**Screening crystals that contain phosphorus by effective electron mass**

Question: which of 9 crystals that contain phosphorus reaches an effective electron mass of 0.07 mₑ, within 0.01 mₑ? I answer it one calculation at a time, with PBEsol in the unnamed code. I start from the band gaps calculated earlier for each candidate.

```
candidate,band gap (eV)
Cd2SiSnP4 (I-4),1.15
Ga6SbAsP4 (C222),0.73
KInP2S7 (C2),2.05
Ga4InP5 (R3m),1.10
GaIn5P6 (P3m1),0.44
B4AsP3 (R3m),0.95
InPO4 (I4_1/amd),3.11
Zn2GaPN4 (I-4),2.43
AlInAsP (P3m1),0.79
```

I rely on a trend seen in earlier results for crystals that contain phosphorus: a larger band gap usually means a larger effective electron mass.

I begin with Ga6SbAsP4 and get an effective electron mass of 0.09 mₑ.

That is above the target. Next is GaIn5P6, with a smaller band gap of 0.44 eV. Result: 0.07 mₑ.

So this is the one, and I stop here.